Shear strain between [100] and [001] as a control on the mean nearest-neighbour distance of SiO2 (rutile)

Using PET-MAD-S 1.6 in UPET, we look for the shear strain between [100] and [001] that brings the mean nearest-neighbour distance of SiO2 (rutile) to 1.7585 Å, allowing a tolerance of 0.0009 Å. Calculations are available only at the following settings: 0, +1.2, +2.4 and +3.6 %.

At +2.4 %, the initial run returns 1.7464 Å.

As the result is too low and the direction of change is not yet known, a second calculation at +3.6 % follows, giving 1.7402 Å.

A straight line through the last two runs reaches the target at about +0.1 %. The nearest available setting is 0 %, which gives 1.7590 Å.

The value falls within the tolerance, and the search stops here, having used three runs.